The search covers 11 films that contain aluminium, of which one with an electron affinity of 2.487 eV, to within 0.050 eV, is required. Each candidate is calculated individually with PBE in Quantum ESPRESSO.

Earlier calculations provide the band gap for every candidate, as given in the following table.

```
candidate         crystal structure                     film  band gap (eV)
Ga3AlN4(11-20)                 P3m1                    6.4 Å          1.932
Sc3AlInN5(010)                 Imm2                    6.8 Å          1.238
GaAlSb2(11-20)                  R3m                    4.4 Å          1.165
AlCuSe2(110)                  I-42d                   10.0 Å          1.224
AlInSbAs(110)                P222_1                   13.1 Å          0.831
Al5Ga2N7(0001)                    –  15 Å, Ga at the surface          2.215
Al3Sb2As(11-20)                P3m1                    8.6 Å          0.864
ScAlAs2(11-20)                 R-3m                    7.6 Å          0.147
CaAl2SiPb(11-20)               P3m1                    4.3 Å          0.744
Al2Ga3AsP4(100)                Imm2                    5.9 Å          0.531
Al3GaAs3P(11-20)                R3m                    4.0 Å          1.913
```

Among films that contain aluminium, a larger band gap has in earlier results mostly gone together with a smaller electron affinity. The search draws on this tendency.

For Al2Ga3AsP4(100), the first candidate, the calculation yields 4.944 eV.

This result is too high, so a crystal with a larger band gap is taken next: Al5Ga2N7(0001), with a band gap of 2.215 eV. It gives 2.519 eV.

This crystal thus satisfies the criterion, and the search ends here.